This search asks at which biaxial strain in the (11-20) plane Nb5Si3 (P6_3/mcm) reaches a density of 7.31 g/cm³, within 0.02 g/cm³. VASP 6.6.1 with PBEsol supplies the values. Only the settings -3, -2, -1 and 0 % are available for a run, and the search stays within them.

At -1 %, the first calculation yields 7.25 g/cm³.

At this point the value is too low. The next run uses -3 %, because stretching a crystal usually lowers its density, and it gives 7.42 g/cm³.

The last two runs, joined by a straight line, point to about -1.7 %. At -2 %, the nearest available setting, we find 7.34 g/cm³.

Since 7.31 g/cm³ falls between the results of the adjacent settings -2 % and -1 %, and both lie outside the tolerance, no setting succeeds. The nearest is -2 % with 7.34 g/cm³. A linear estimate puts the target at roughly -1.7 %.